We want to find, among 10 crystals of space group P3m1 that contain silver, a crystal with an elastic constant C44 of 31.00 GPa, allowing 2.00 GPa either way. The elastic constant C44 is calculated for one candidate after another with PBEsol in the unnamed plane-wave code. Here is the formation energy for each candidate, as found in earlier calculations.

| candidate | formation energy (eV/atom) |
|---|---|
| AgRhRu2 | 0.191 |
| CuAgBr2 | -0.332 |
| Ti2AlAg | -0.119 |
| GaCuAg | 0.020 |
| CuAgI2 | -0.295 |
| Al3CuAg | -0.069 |
| Cu2AgRh | 0.145 |
| TiCuAg2 | 0.077 |
| CuAgCl2 | -0.400 |
| Al2CuAg | -0.018 |

Earlier results for crystals of space group P3m1 that contain silver show that those with a higher formation energy mostly have a higher elastic constant C44. We can use this to guide our choice. First up is Al3CuAg, for which we obtain 28.33 GPa. Too low. The next candidate should have a higher formation energy, so we take GaCuAg, at 0.020 eV/atom, and get 24.76 GPa. Against our expectation, GaCuAg gives a result further from the target. Clearly more than the formation energy matters here, and we carry on. To bring the value up toward the target, we try TiCuAg2, with a higher formation energy of 0.077 eV/atom. The result is 31.59 GPa. This is within the tolerance of the target, so this crystal is the one we were looking for.